The goal is to find, among 9 crystals that contain aluminium, one with an effective hole mass of 1.38 mₑ to within 0.05 mₑ. We compute the effective hole mass candidate by candidate, using PW91 in VASP.

From earlier calculations we already know the minimum direct gap of each candidate:

```json
[
  {"candidate": "ScAlO3", "structure": "C2/c", "minimum direct gap (eV)": 3.933},
  {"candidate": "YAlAsP", "structure": "Pmm2", "minimum direct gap (eV)": 0.808},
  {"candidate": "ScAlN2", "structure": "P4/mmm", "minimum direct gap (eV)": 0.727},
  {"candidate": "AlBiO3", "structure": "R3m", "minimum direct gap (eV)": 2.951},
  {"candidate": "NbAlO4", "structure": "P2_1/c", "minimum direct gap (eV)": 2.158},
  {"candidate": "Al2AsP", "structure": "R3m", "minimum direct gap (eV)": 2.118},
  {"candidate": "AlIn2N3", "structure": "Cmc2_1", "minimum direct gap (eV)": 0.892},
  {"candidate": "AlGa2As3", "structure": "I-4m2", "minimum direct gap (eV)": 0.628},
  {"candidate": "ScAlN2", "structure": "P-4m2", "minimum direct gap (eV)": 2.928}
]
```

We can lean on earlier results here. For crystals that contain aluminium, a larger minimum direct gap mostly comes with a larger effective hole mass.

Starting with AlIn2N3, we get an effective hole mass of 0.34 mₑ. Below the target. Next is AlBiO3, whose minimum direct gap is larger at 2.951 eV, giving 1.41 mₑ. Here we have it: this crystal is the one we wanted.